The aim here is to find the biaxial strain in the (100) plane at which the density of Mg3Zn5S8 (Pm) equals 3.277 g/cm³ to within 0.007 g/cm³. The calculations use PET-OMAD-S as implemented in UPET. Calculations are available only at -2, -1, 0, +1 and +2 %.

The initial run is made at 0 % and gives 3.332 g/cm³. So far the value is too high. It is known that stretching a crystal usually lowers its density. The next run accordingly used +2 % and obtained 3.261 g/cm³. The runs at 0 % and +2 % fall on either side of the target. A run at +1 %, between the two, gives 3.297 g/cm³. The search ends without a suitable setting. The target 3.277 g/cm³ lies between the results for the neighbouring settings +1 % and +2 %, but neither falls within the tolerance. The closest is +2 %, with 3.261 g/cm³, and a straight line between the two results reaches the target at about +1.6 %.